Objective: identify which of 10 point defects in crystals that contain magnesium has a maximum gap near the Fermi level of 5.375 eV, within 0.100 eV. The maximum gap near the Fermi level is calculated with r2SCAN in VASP, one candidate at a time.

Candidate distances to the site's neighbours from earlier calculations are tabulated below.

| candidate | crystal structure | defect | mean distance to neighbours (Å) |
|---|---|---|---|
| Mg2OsH6 | Fm-3m | Li-doped, cell of 72 atoms | 2.3328 |
| Mg3Zn4O7 | Cm | 14.3% N | 1.9994 |
| MgCu2GeTe4 | I-42m | Cd-doped, cell of 32 atoms | 2.8111 |
| Mg2BeCd2Te5 | R3m | As-doped, cell of 30 atoms | 2.5396 |
| CaMgC2O6 | R-3 | B-doped, cell of 40 atoms | 1.3566 |
| Mg3BN3 | P6_3/mmc | Pb-doped, cell of 42 atoms | 2.5108 |
| MgZnSn4O10 | Amm2 | 10% N | 2.2175 |
| MgCdS2O8 | Amm2 | 12.5% N | 1.5741 |
| MgScGaO4 | R3m | Ag-doped, cell of 28 atoms | 2.1757 |
| MgCd5S6 | P3m1 | As-doped, cell of 36 atoms | 2.5903 |

The choice of candidate follows a trend seen in earlier results for point defects in crystals that contain magnesium. There, a larger distance to the site's neighbours mostly comes with a smaller maximum gap near the Fermi level.

Candidate 1: Pb-doped Mg3BN3. Result: 1.599 eV.

The result is below the target, so the next candidate has a smaller distance to the site's neighbours: B-doped CaMgC2O6, at 1.3566 Å. It gives 5.352 eV.

This crystal meets the target of 5.375 eV within tolerance. The search ends after two runs.